At which biaxial strain in the (0001) plane does the density of AlIn5N6 (P3m1) reach 6.35 g/cm³, within 0.01 g/cm³? I answer this question with calculations using PBEsol+D3 in SIESTA 5.4.2. The available data are limited to the settings -1.5, -0.75, 0, +0.75 and +1.5 %.

I started the search at 0 %, where the value comes out as 6.41 g/cm³.

It is known that stretching a crystal usually lowers its density. With the current value too high, this points me towards +1.5 %, where the result is 6.30 g/cm³.

A linear estimate from the last two results places the target near +0.82 %. I therefore ran at +0.75 %, the closest setting available, which gives 6.35 g/cm³.

This meets the target of 6.35 g/cm³ within the tolerance, which concludes the search.